We want to find the share of Ge replaced by Si at which HfMn3Fe3Ge6 (P2) has a Debye temperature of 570.4 K, give or take 6.0 K. To find it, we run PET-OMat-S in UPET 0.3.1. We can only run the calculation at a fixed set of settings, namely 16.7, 66.7, 83.3 and 100 %.

The first run, at 66.7 %, gives 509.6 K. The result is too low. To find out which direction helps, we make a second run at 83.3 %, which comes out at 534.6 K.

We're closer but still short of the target, so we go on to 100 %. That gives 567.2 K. That meets the target of 570.4 K within the tolerance. The search took three runs in total.